Finding the strain along [0001] under uniaxial stress that gives Sc3InN4 (R-3m) a target band gap

Using Quantum ESPRESSO at the PBEsol level, we searched for the strain along [0001] under uniaxial stress giving Sc3InN4 (R-3m) a band gap of 0.566 eV, within 0.005 eV. Calculations can only be run at the following settings: 0, +0.8, +1.6 and +2.4 %.

We started at 0 %, which gives 0.597 eV.

Starting from an extreme setting gave a value above the target. That leaves only the settings on one side, and +0.8 % comes next, at 0.563 eV. This is close enough to 0.566 eV, and the search ends after two runs.